The question is which of 11 crystals of four elements has an effective hole mass of 0.580 mₑ, to within 0.090 mₑ. The effective hole mass is calculated for one candidate at a time with VASP 6.6.1 at the r2SCAN level. Before these calculations, the structures were relaxed using r2SCAN+rVV10. The minimum direct gap of every candidate is already known from previous calculations. The values are as follows.

\begin{tabular}{lrr}
\hline
candidate & structure & minimum direct gap (eV) \\
\hline
InGeBi3Se7 & P3m1 & 0.823 \\
GeBiSb3Te7 & P3m1 & 0.462 \\
Ge2Sn2Se3S & Pm & 0.977 \\
GeBi3SbTe7 & P3m1 & 0.659 \\
CdGePb2O4 & I4mm & 0.840 \\
WMoTeS3 & P2\_1/m & 1.333 \\
SnBiSbTe4 & C2/m & 0.558 \\
MgZrGe2O5 & P3m1 & 1.498 \\
ScGeBiTe4 & R3m & 0.939 \\
GaBAsP & R3m & 1.476 \\
MgCdPb2O4 & I4mm & 0.607 \\
\hline
\end{tabular}

Earlier results for crystals of four elements show that those with a larger minimum direct gap mostly have a larger effective hole mass, and this guides the choice of candidate. The calculation for CdGePb2O4, the first candidate, yields 2.275 mₑ. The value lies above the target, and GeBiSb3Te7, whose minimum direct gap of 0.462 eV is smaller, is tried next. The result is 0.090 mₑ. Of the candidates not yet calculated, SnBiSbTe4, with a minimum direct gap of 0.558 eV, lies nearest to the linear estimate of 0.547 eV. It gives 0.156 mₑ. This is too low, so a crystal with a larger minimum direct gap is taken next: GeBi3SbTe7, whose minimum direct gap is 0.659 eV. It gives 0.149 mₑ. Contrary to the rule of thumb, GeBi3SbTe7 has moved away from the target, and so the minimum direct gap cannot be the only factor. We carry on with the remaining candidates. The next candidate, InGeBi3Se7, has a larger minimum direct gap, namely 0.823 eV, since the last result was too low. Its value is 0.492 mₑ. As the value lies within the tolerance of the target, this crystal is the one sought, found after five runs.